Our aim is to find the shear strain between [110] and [001] at which NbAlRu2 (P4/mmm) has a mean nearest-neighbour distance of 2.54 Å, within 0.01 Å. To this end we carry out a series of LDA calculations in VASP. Here the choice is limited: a run can be performed at 0, +2.25, +4.5 and +6.75 %, and at no other setting.

Starting at 0 %, we obtain 2.63 Å.

A value that is too high at an end of the range tells us which way to go, since settings exist on one side only. The next step is +2.25 %, and this run gives 2.60 Å.

Fitting a straight line to the last two points, we expect the target at about +6.8 %, so the next run is at +6.75 %, the nearest available setting. It yields 2.54 Å.

Since this is within the tolerance of the target, the search ends at this point.